In this exercise we search among 13 crystals of space group R-3 that contain fluorine for one whose formation energy is -1.76 eV/atom within 0.05 eV/atom. Each candidate is calculated in turn with PBE+U in VASP.

Before any calculation, the mean atomic mass of all candidates is known. It is listed below.

| candidate | mean atomic mass (u) |
|---|---|
| Li2CoNiF6 | 25 |
| Ni3PdF8 | 36 |
| Na6CrCuF12 | 24 |
| CoAg3F6 | 50 |
| LiNiF3 | 25 |
| Li3FeF6 | 19 |
| VCuAg6F12 | 49 |
| Li6VCuF12 | 19 |
| Na2MnNiF6 | 27 |
| FeNiAg2F6 | 44 |
| RbV3O6F | 32 |
| CoNiCu2F6 | 36 |
| MnAgF3 | 44 |

For crystals of space group R-3 that contain fluorine, earlier results indicate that mean atomic mass and formation energy mostly rise together: those with a higher mean atomic mass tend to have a higher formation energy. We let this steer the search.

For MnAgF3, our first candidate, the result is -2.24 eV/atom.

This is too low, so we turn to a crystal with a higher mean atomic mass: CoAg3F6, whose mean atomic mass is 50 u. It gives -1.62 eV/atom.

The straight line through the two latest results meets the target at a mean atomic mass of about 49 u. Among the remaining crystals VCuAg6F12, with 49 u, is closest, and its result is -1.75 eV/atom.

With this result the search ends, since the crystal matches the target of -1.76 eV/atom.